Take 11 crystals of space group Cmcm. We look for a minimum direct gap of 1.663 eV, with a tolerance of 0.100 eV. We calculate one crystal after another with PBE in CP2K. Earlier calculations already give the mean nearest-neighbour distance for each candidate. The table shows them.

```
candidate  mean nearest-neighbour distance (Å)
CsCu2Br3                                 2.692
KZrCuS3                                  2.507
MgGe2O5                                  1.895
CsCu2I3                                  2.886
PbBiClO2                                 2.530
Y3NbO7                                   2.102
Y3TaO7                                   2.096
ZrTlCuS3                                 2.519
LiTaO3                                   1.907
CsCu2Cl3                                 2.557
LiZrCuS3                                 2.418
```

Here is a rule of thumb for crystals of space group Cmcm. When the mean nearest-neighbour distance is larger, the minimum direct gap is mostly smaller. Earlier results support this, and we use it to choose.

Take MgGe2O5 first. It gives 2.060 eV. Above target. We go to Y3TaO7, with its larger mean nearest-neighbour distance of 2.096 Å, and get 3.815 eV. The rule of thumb fails for Y3TaO7. Its result is further from the target. The mean nearest-neighbour distance is only part of the picture. To bring the value down I take CsCu2Br3, whose mean nearest-neighbour distance of 2.692 Å is larger. It yields 1.479 eV. Use the last two results for a linear estimate. It gives a mean nearest-neighbour distance near 2.645 Å. The best match left is CsCu2Cl3, at 2.557 Å, which gives 1.612 eV. That is close enough to the target. This crystal is the one, and it took four runs to find.